### Finding the strain along [100] under uniaxial stress that gives ZrTa2C3 (I4/mmm) a chosen volume per atom

We want the strain along [100] under uniaxial stress at which ZrTa2C3 (I4/mmm) has a volume per atom of 11.748 Å³, within 0.010 Å³. To find it, runs are made with SevenNet-0 in SevenNet. The choice of settings is limited to -2.4, -1.2, 0, +1.2 and +2.4 %, and no further values can be calculated.

We begin at 0 %, which gives 11.818 Å³. The current value is too high. It is known that stretching a crystal usually gives it more volume, so the appropriate next step is -1.2 %, for which the value is 11.770 Å³.

We are closer but not yet there. A run further on, at -2.4 %, yields 11.721 Å³. No available setting meets the tolerance. The neighbouring settings -2.4 % and -1.2 % give results on either side of 11.748 Å³, and the closest is -1.2 %, at 11.770 Å³. Interpolating linearly between them, the target would be reached at roughly -1.7 %.